## Minimum direct gap of Se2C (Pnma) as a function of pressure

Search over pressure for Se2C (Pnma). Goal: minimum direct gap = 0.9 eV within 0.1 eV. Runs: rev-vdW-DF2, CP2K. Input structures: relaxed with HSE06+D3. Runs are available only at 0, 2, 4 and 8 GPa.

Initial setting 0 GPa, result 2.5 eV. Result of the first run is above the target. That run already sat at the limit of the range, so the search can only move one way. 2 GPa gives 1.9 eV. Estimate by straight line: 5.3 GPa. Next run at 4 GPa: 1.4 eV. Continue further, to 8 GPa: 0.9 eV. The result is close enough to 0.9 eV. Search ends.